The band gap of ZrO2 (fluorite) should reach 3.49 eV within 0.02 eV. The pressure is varied to find the point. Method: PBE, program: the unnamed code. The available settings are -2, -1, 0, 0.9, 2.1, 4.5, 9, 15, 22.5 and 30 GPa. No others can be run.

The first run is at 0 GPa. It gives 3.32 eV. The value lies below the target. A second run at 9 GPa should show the direction. It gives 3.42 eV. A straight line through the last two runs reaches the target at about 15.30 GPa. The nearest available setting is 15 GPa. It gives 3.48 eV. The value is within the tolerance. The target was 3.49 eV. Runs made: three runs.